This search looks for the biaxial strain in the (10-10) plane that gives Ga3In3As2N4 (P3m1) a strain normal to the plane of −0.736 % ± 0.100 %. The runs are made with PET-OMAD-S in UPET. Results can be obtained at -1, -0.5, +0.5 and +1 % only.

A first calculation at −1 % yields 0.963 %. So far the value is too high. It is known that a crystal that is stretched in a plane usually gets thinner across it. This points to −0.5 % as the next setting. The result is 0.466 %.

A linear estimate from the last two runs puts the target at about +0.71 %. The closest setting on offer is +0.5 %. It gives −0.491 %. The step helped but did not reach the target. A further step to +1 % gives −0.969 %. The search ends without a match. Between the neighbouring settings +0.5 % and +1 %, the results bracket −0.736 %. Neither is close enough. The best is +1 %, with −0.969 %. A straight line puts the target at about +0.76 %.